### Minimum direct gap of crystals that contain barium: search for a target value

Among 12 crystals that contain barium, one with a minimum direct gap of 2.970 eV (tolerance 0.100 eV) is sought. Each candidate is calculated in turn at the PBEsol level in VASP 6.6.1.

Values of mean nearest-neighbour distance for each candidate, from earlier calculations, are listed below.

| candidate | structure | mean nearest-neighbour distance (Å) |
|---|---|---|
| BaSiN2 | Cmce | 2.0018 |
| Ba5As3H | P6_3/mcm | 3.1799 |
| BaZr2PbO6 | P4mm | 2.1897 |
| BaCd2P2 | P-3m1 | 2.7557 |
| Ba3SrNb2O9 | P6_3/mmc | 2.1524 |
| BaCa2AsP | P4mm | 2.8427 |
| BaZr2PbO6 | P4/mmm | 2.2499 |
| Ba2LaAg5Se6 | C2/m | 2.7183 |
| BaHfAl2O6 | Imm2 | 1.9826 |
| Ba3Zr2O7 | I4/mmm | 2.2575 |
| BaZnO2 | R-3m | 1.9805 |
| KBaF3 | cubic perovskite | 2.5072 |

Among crystals that contain barium, a larger mean nearest-neighbour distance has mostly been found together with a smaller minimum direct gap in earlier results. This trend is used to select candidates.

First run: BaZnO2, with a minimum direct gap of 3.127 eV. Too high. Moving to a larger mean nearest-neighbour distance, the next run is BaSiN2 (mean nearest-neighbour distance 2.0018 Å), with a result of 2.980 eV. This crystal is the one sought, and the search ends.